Which of the crystals that contain carbon has the wanted degree of spin polarisation near the Fermi level

We search 11 crystals that contain carbon for a degree of spin polarisation near the Fermi level of 22 %, within 3 %. Candidates are calculated one by one with PBEsol in the unnamed plane-wave code.

The table gives the known mean atomic mass of each candidate.

| candidate | structure | mean atomic mass (u) |
|---|---|---|
| Mn4Co4CO | P4/mmm | 48.35 |
| Mn4Co4CS | P4/mmm | 49.96 |
| ErZrC2 | R-3m | 70.63 |
| EuZrC4 | C2/m | 48.54 |
| ErVC2 | R-3m | 60.56 |
| TaCrC2 | R-3m | 64.24 |
| ErTaC2 | R-3m | 93.06 |
| Mg2MnNi4RhC2 | I4/mmm | 46.53 |
| Mn4Co4CN | P4/mmm | 48.15 |
| ErNbC2 | R-3m | 71.05 |
| Co4Ni4CN | P4/mmm | 49.65 |

In crystals that contain carbon, a higher mean atomic mass tends to come with a higher degree of spin polarisation near the Fermi level. Earlier results show this, and it steers the next pick.

We start with Mn4Co4CO, which gives 33 %. This lies above the target. We move to a lower mean atomic mass and pick Mg2MnNi4RhC2 (46.53 u). It gives 9 %. That is too low. So we take a crystal with a higher mean atomic mass: Mn4Co4CN, at 48.15 u. It gives 24 %. That matches the target of 22 %. The search ends here.